A target volume per atom of 6.6 Å³, with a tolerance of 0.1 Å³, is set for AlH3 (R-3c). The required pressure is located by calculations with r2SCAN in GPAW. The available settings are limited to 0, 5, 10, 15 and 20 GPa.

The first run, at 0 GPa, gives 8.3 Å³. The value obtained so far is too high. Since pressure lowers the volume per atom, 5 GPa was run next, and 7.4 Å³ was obtained. By linear estimate, the target should be reached at about 9.4 GPa. The next run is therefore made at 10 GPa, which gives 6.9 Å³. A linear estimate from the last two runs places the target at about 13.0 GPa. The run is made at 15 GPa, the nearest available setting, and gives 6.5 Å³. The result is close enough to 6.6 Å³, so the search is ended. In total, four runs were made.